**Dependence of the density of Mg2Sn (antifluorite) on pressure**

Calculations with SevenNet-l3i5 in SevenNet are used to find the pressure at which the density of Mg2Sn (antifluorite) is 3.806 g/cm³, within 0.030 g/cm³. The available runs are restricted to 0, 2, 4, 6 and 8 GPa, and no intermediate settings can be computed.

The first run, at 6 GPa, gives 3.931 g/cm³. The current value is too high. It is known that pressure raises the density. The search therefore moves to 2 GPa, which yields 3.679 g/cm³.

From a linear estimate based on the last two runs, the target lies at about 4.0 GPa. The next run is therefore made at 4 GPa, the nearest available setting, and gives 3.813 g/cm³. With 3.813 g/cm³ at 4 GPa, the target of 3.806 g/cm³ is met, after three runs.